### A wanted transverse strain for LiMnPO4 (Pnma): finding the right strain along [001] under uniaxial stress

In this example, the strain along [001] under uniaxial stress is sought at which the transverse strain of LiMnPO4 (Pnma) reaches 0.688 %, within 0.070 %. The question is answered by calculations with PBEsol in VASP 6.6.1. It should be kept in mind that runs are possible at -3, -1.5, +1.5 and +3 % and at no other settings.

First, the calculation is run at -1.5 %, giving 0.357 %.

So far the result is too low. It is known that a crystal that is stretched in one direction usually shrinks across it. Accordingly, -3 % is tried next, and 0.733 % is obtained.

The result is close enough to the target, 0.688 %, and no further runs are needed. In total, two runs were made.